The search covers 17 crystals that contain titanium. Target: an electronic permittivity of 17.9, tolerance 0.1. Each candidate is calculated separately with PBEsol in VASP.

Known band gaps of the candidates, from earlier calculations, are as follows.

```json
[
  {"candidate": "TiIrSb", "structure": "half-Heusler", "band gap (eV)": 0.8},
  {"candidate": "BaCaTiO4", "structure": "I4mm", "band gap (eV)": 1.8},
  {"candidate": "TiPbBi2O6", "structure": "R3", "band gap (eV)": 2.0},
  {"candidate": "Sr4ZrHf2TiO12", "structure": "P4/m", "band gap (eV)": 2.8},
  {"candidate": "Sr6TiO8", "structure": "Fm-3m", "band gap (eV)": 3.3},
  {"candidate": "CaTiO3", "structure": "Amm2", "band gap (eV)": 2.2},
  {"candidate": "Y2Ti2O7", "structure": "Fd-3m", "band gap (eV)": 2.8},
  {"candidate": "TiSi3O8", "structure": "Cmmm", "band gap (eV)": 1.7},
  {"candidate": "Sr3HfTi2O9", "structure": "P-3m1", "band gap (eV)": 2.2},
  {"candidate": "SrTi2PbO6", "structure": "Imm2", "band gap (eV)": 2.1},
  {"candidate": "Ca2TiSnO6", "structure": "I4/m", "band gap (eV)": 3.1},
  {"candidate": "Mg2TiSnO6", "structure": "R3", "band gap (eV)": 3.1},
  {"candidate": "Zr3TiO8", "structure": "P-43m", "band gap (eV)": 3.4},
  {"candidate": "Sr2ZrTiO6", "structure": "I4/m", "band gap (eV)": 2.7},
  {"candidate": "Ca2ZrTiO6", "structure": "I4/m", "band gap (eV)": 2.9},
  {"candidate": "Y2Ti2O7", "structure": "C2/m", "band gap (eV)": 3.9},
  {"candidate": "TiSnPb2O6", "structure": "I4mm", "band gap (eV)": 2.4}
]
```

The choice of candidate follows a trend seen in earlier results for crystals that contain titanium. There, a larger band gap mostly comes with a lower electronic permittivity. The search starts with Y2Ti2O7 (Fd-3m), which gives 6.0. The result is below the target, so the next candidate has a smaller band gap: TiIrSb, at 0.8 eV. It gives 17.9. The target of 17.9 is met by this crystal, and the search stops here.